At which thickness of a hydrogen-capped film with (11-20) faces does the minimum direct gap of SiGe3 (R3m) come to 2.09 eV, within 0.06 eV? This is determined with HSE06@PBE in GPAW. The geometries were taken from an earlier relaxation with r2SCAN. Calculations are available for 4, 6, 7.9 and 9.9 Å only.

Starting at 7.9 Å, a value of 1.79 eV is obtained.
Too low a value is obtained, so a second run is made at 4 Å to establish the direction. The result is 2.80 eV.
Since the target is bracketed by the runs at 4 Å and 7.9 Å, the next run is made at 6 Å, between the two. It yields 2.11 eV.
The target of 2.09 eV is met at 6 Å, with 2.11 eV, after three runs.

The table below gives every run in the order performed.

```json
[
  {"thickness (Å)": 7.9, "minimum direct gap (eV)": 1.79},
  {"thickness (Å)": 4, "minimum direct gap (eV)": 2.80},
  {"thickness (Å)": 6, "minimum direct gap (eV)": 2.11}
]
```